This search looks among 14 gold-doped crystals for one whose change in volume per atom equals 2.137 %, within 0.100 %. Candidates are calculated one after the other with HSE06 in the unnamed plane-wave code. Previous calculations have determined the distance to the site's neighbours of each candidate. These values are collected in the table below.

```
candidate	crystal structure	defect	mean distance to neighbours (Å)
Cu4Pd	C2/m	Au-doped, cell of 30 atoms	2.6498
Sn2Pb4Te5Se	P3m1	Au-doped, cell of 36 atoms	3.1204
TiO2	I4_1/amd	Au-doped, cell of 30 atoms	2.0355
MnNiHO3	Cmc2_1	Au-doped, cell of 24 atoms	2.1457
BeSe	zinc blende	Au-doped, cell of 54 atoms	2.4953
Ti	hcp	Au-doped, cell of 36 atoms	2.8981
MoN	P6_3/mmc	Au-doped, cell of 32 atoms	2.3470
MgHgS2	Cm	Au-doped, cell of 32 atoms	2.5324
Ga5Ni	I4/mcm	Au-doped, cell of 24 atoms	2.7173
Pt2Ge	P-62m	Au-doped, cell of 27 atoms	2.8604
TaPd3	I4/mmm	Au-doped, cell of 36 atoms	2.7999
Ti2Pd	I4/mmm	Au-doped, cell of 27 atoms	2.7638
AlRu	CsCl type	Au-doped, cell of 32 atoms	2.5953
Cr3Rh	Pm-3n	Au-doped, cell of 32 atoms	2.6541
```

In earlier results for gold-doped crystals, the change in volume per atom mostly falls as the distance to the site's neighbours rises, so that a larger distance to the site's neighbours goes with a smaller change in volume per atom. The candidates are chosen accordingly.

Starting with Au-doped Cr3Rh, the calculated change in volume per atom is 1.786 %. The last result falls short of the target, so Au-doped AlRu is calculated next, with a smaller distance to the site's neighbours of 2.5953 Å. It gives 1.129 %. The value for Au-doped AlRu went in the wrong direction, despite what the distance to the site's neighbours suggested. The distance to the site's neighbours alone does not fix the result, so the search carries on. Because the value is too low, the search turns to Au-doped MoN, which has a smaller distance to the site's neighbours (2.3470 Å). The calculation gives 2.097 %. With this result inside the tolerance, the crystal is identified, and the workflow stops after three runs.